The biaxial strain in the (110) plane at which CdCu2SnTe4 (I-42m) attains a specified mean nearest-neighbour distance

For CdCu2SnTe4 (I-42m), the question is which biaxial strain in the (110) plane yields a mean nearest-neighbour distance of 2.6807 Å, within 0.0020 Å. The answer is sought through MACE-MPA-0 calculations performed with MACE 0.3.16. The runs were restricted to -2.4, -1.2, 0, +1.2 and +2.4 %, and no other settings can be evaluated.

At 0 %, the initial calculation yields 2.6710 Å.

At this stage the result is too low. It is known that stretching a crystal usually moves its atoms apart. The search therefore moves to +1.2 %, where the value is 2.6813 Å.

With this result inside the tolerance, the search stops.